A crystal with a substitution energy of 4.504 eV, within a tolerance of 0.200 eV, is sought among 13 potassium-doped crystals. Calculations are performed one crystal at a time, with PBEsol in the unnamed code.

For each candidate, the distance to the site's neighbours has been obtained in earlier calculations. These values are listed here.

```
candidate	crystal structure	defect	mean distance to neighbours (Å)
LaAlO3	R-3c	K-doped, cell of 40 atoms	2.7523
LiO	P6_3/mmc	K-doped, cell of 32 atoms	2.2929
Cs3RbF4	Pm-3m	K-doped, cell of 32 atoms	2.8592
Ba4Ti2PtO10	Cmce	K-doped, cell of 34 atoms	2.8959
Ca5P8	C2/m	K-doped, cell of 26 atoms	3.1369
Ba3AlAs3	Cmce	K-doped, cell of 28 atoms	3.4446
CsMn2P2	I4/mmm	K-doped, cell of 25 atoms	3.7715
SrO2	Cmcm	K-doped, cell of 36 atoms	2.6437
BaSrTi2O6	Cm	K-doped, cell of 40 atoms	2.8301
Ba3Al3Ga2	P6_3/mmc	K-doped, cell of 32 atoms	3.5224
SrSc2O4	Cmcm	K-doped, cell of 42 atoms	2.5989
BaSi2	P6/mmm	K-doped, cell of 36 atoms	3.4599
Ba2CaWO6	I4/m	K-doped, cell of 30 atoms	3.0024
```

In earlier results for potassium-doped crystals, the distance to the site's neighbours and the substitution energy mostly move in opposite directions: a larger distance to the site's neighbours goes with a lower substitution energy. This trend is used in selecting the next candidate.

The search begins with K-doped Ba3AlAs3, giving 1.910 eV.

As the last result is too low, K-doped Ba4Ti2PtO10, with a smaller distance to the site's neighbours (2.8959 Å), was calculated next and gave 3.619 eV.

A straight line through the last two results put the target at a distance to the site's neighbours of about 2.6118 Å. Of the remaining candidates, K-doped SrSc2O4 came nearest (2.5989 Å) and gave 4.550 eV.

The target of 4.504 eV is thereby met within the tolerance, and this crystal is identified as the one sought.